Tuning the lattice parameter a of ZrCo2Si2 (I4/mmm) through the pressure

In this example we search for a value of the pressure. At that value, the lattice parameter a of ZrCo2Si2 (I4/mmm) should be 3.63 Å, give or take 0.01 Å. We use LDA in GPAW for every run. Only the following settings can be chosen for a run: 0, 5, 10, 15 and 20 GPa.

We begin at 0 GPa. The first run gives 3.68 Å. The current value is too high. Here the physics helps, since pressure usually shortens the lattice parameters. The next setting is therefore 5 GPa. It gives 3.65 Å. Let us use a straight line through the last two results. It suggests about 8.3 GPa. The closest setting we can run is 10 GPa. The result there is 3.63 Å. We have hit the target within the tolerance. The search is over.

Every run we made so far appears in the table below. The runs are listed from first to last.

```
pressure (GPa)  a (Å)
0                3.68
5                3.65
10               3.63
```